Which of 12 crystals of space group R3m that contain phosphorus has a lattice parameter a of 4.199 Å, within 0.020 Å? We calculate the lattice parameter a for one candidate at a time, with PBE+D3(BJ) in CP2K.

Here are the candidates with their known mean atomic mass:

```json
[
  {"candidate": "MgSiAsP", "mean atomic mass (u)": 39.57},
  {"candidate": "Ga5Sb3AsP", "mean atomic mass (u)": 81.98},
  {"candidate": "Al5As3P2", "mean atomic mass (u)": 42.16},
  {"candidate": "AlInP2", "mean atomic mass (u)": 50.94},
  {"candidate": "Ga2In5As6P", "mean atomic mass (u)": 85.29},
  {"candidate": "In2PN", "mean atomic mass (u)": 68.66},
  {"candidate": "In5Sb3AsP", "mean atomic mass (u)": 104.53},
  {"candidate": "Ga2SbP", "mean atomic mass (u)": 73.05},
  {"candidate": "Al5Sb3AsP", "mean atomic mass (u)": 60.61},
  {"candidate": "AlBPN", "mean atomic mass (u)": 20.69},
  {"candidate": "CdGeP2", "mean atomic mass (u)": 61.75},
  {"candidate": "Cd2PCl", "mean atomic mass (u)": 72.81}
]
```

Earlier results for crystals of space group R3m that contain phosphorus show that those with a higher mean atomic mass mostly have a larger lattice parameter a. We use this to guide the choice.

Starting with MgSiAsP, we get a lattice parameter a of 3.901 Å. Since the value is too low, the next candidate has a higher mean atomic mass: Al5Sb3AsP with 60.61 u, giving 4.185 Å. That is close enough to the target of 4.199 Å, so this crystal is the answer.